This section describes a search over 11 crystals of space group R3m. The target is a band gap of 2.48 eV, with a tolerance of 0.10 eV, and each band gap is computed with LDA in SIESTA, one candidate at a time. All structures used here were first relaxed with PBEsol.

For every candidate we already know the mean atomic mass, as listed below.

| candidate | mean atomic mass (u) |
|---|---|
| HfSnNO | 81.80 |
| Si3Sn | 50.74 |
| Si5Ge4C | 44.30 |
| GaSbP6 | 47.17 |
| Al3Ga4N7 | 32.71 |
| B2SbAs | 54.58 |
| Ga2AsP | 61.34 |
| LiNbO3 | 29.57 |
| Al3Ga4P7 | 41.19 |
| TaNbCN | 74.97 |
| Al3Ga4As7 | 63.16 |

In crystals of space group R3m, as earlier results show, the band gap mostly decreases as the mean atomic mass becomes higher. This served as our guide in the search.

Our first candidate, Ga2AsP, gives a band gap of 1.00 eV.

To bring the value up, we take Al3Ga4N7, which has a lower mean atomic mass (32.71 u). This gives 2.53 eV.

This is within the tolerance of the target value, so this crystal is the one we wanted and no further candidates need to be checked.